**A target Debye temperature among crystals of three elements**

This search covers 14 crystals of three elements. The goal is a Debye temperature of 270 K, within 10 K. Each candidate is calculated in turn with PBE+D3(BJ) in GPAW.

The table below lists the mean nearest-neighbour distance of each candidate. These values come from earlier calculations.

```
candidate,structure,mean nearest-neighbour distance (Å)
Al3As2P,P3m1,2.408
CaMg2Bi2,P-3m1,2.976
Al2AsP,R3m,2.387
CaMg2Sb2,P-3m1,2.901
LaSnPb2,P4/mmm,3.422
GaIn3P4,P-43m,2.455
Ga2AsP,P-4m2,2.408
Ga4As3P,P-43m,2.424
In3AsP2,I-4m2,2.568
GaB3P4,P-43m,2.045
GaCuS2,P4/mmm,2.469
Al2SbAs,P-4m2,2.529
NaAgSe,P4/nmm,2.819
Al3AsP2,I-4m2,2.384
```

Earlier results for crystals of three elements show a trend. Those with a larger mean nearest-neighbour distance mostly have a lower Debye temperature. This trend guides the choice of candidates. First, Al3AsP2 is calculated. It gives 474 K. The result is above the target. The next candidate should have a larger mean nearest-neighbour distance. That is NaAgSe, at 2.819 Å, which gives 222 K. The value falls short of the target. The search moves to a smaller mean nearest-neighbour distance. In3AsP2 has 2.568 Å and gives 271 K. This crystal meets the target. No further candidates were checked.